A crystal with a bulk modulus of 126.1 GPa, to within 8.0 GPa, is to be found among 8 crystals of four elements. Each candidate is calculated in turn with PET-OMAD-S in UPET. Values of the mean nearest-neighbour distance from earlier calculations are given below for all candidates.

| candidate | structure | mean nearest-neighbour distance (Å) |
|---|---|---|
| Li2Mg2BiAs | P-4m2 | 2.749 |
| Zr2HfTiN4 | P2/m | 2.203 |
| Ga8Bi2SbP5 | R3m | 2.413 |
| GaInBP3 | P3m1 | 2.194 |
| Hf2TaNbC4 | I4/mmm | 2.238 |
| Hf2SiGeO8 | Pmmm | 1.926 |
| Ta2Nb4AsP5 | Imm2 | 2.521 |
| Mg2Zn2Te3S | Cm | 2.530 |

Earlier results for crystals of four elements show that those with a larger mean nearest-neighbour distance mostly have a lower bulk modulus. This was used to guide the choice of candidates.

The first candidate is Hf2TaNbC4, and its bulk modulus comes out as 260.2 GPa. A crystal with a larger mean nearest-neighbour distance is required, as the last value is too high. Li2Mg2BiAs, whose mean nearest-neighbour distance is 2.749 Å, yields 37.8 GPa. A straight line through the last two results puts the target at a mean nearest-neighbour distance of about 2.546 Å. Of the remaining candidates, Mg2Zn2Te3S comes closest with 2.530 Å, and it gives 45.1 GPa. The last value lies below the target. Moving to a smaller mean nearest-neighbour distance, Ga8Bi2SbP5 (2.413 Å) is calculated, and 60.7 GPa is obtained. For the mean nearest-neighbour distance, the data obtained so far and the rule guiding the search place the wanted crystal between 2.238 Å and 2.413 Å. No untried candidate is found in this range, and the search is therefore closed without a match. Across four runs, the result nearest to 126.1 GPa was recorded for Ga8Bi2SbP5, at 60.7 GPa.